# Search over pressure for a target volume per atom of SiGe4C3 (Pmm2)

Using r2SCAN+rVV10 in VASP, I searched for the pressure at which SiGe4C3 (Pmm2) has a volume per atom of 17.36 Å³, within 0.10 Å³. I can only run the calculation at the following settings: 0, 2, 4 and 8 GPa.

My first run was at 2 GPa, and the result is 16.36 Å³. The current value is too low. From physics, pressure lowers the volume per atom. The next setting is therefore 0 GPa, and there the value is 17.41 Å³. The result meets the target of 17.36 Å³ within the tolerance, so the search ends after two runs.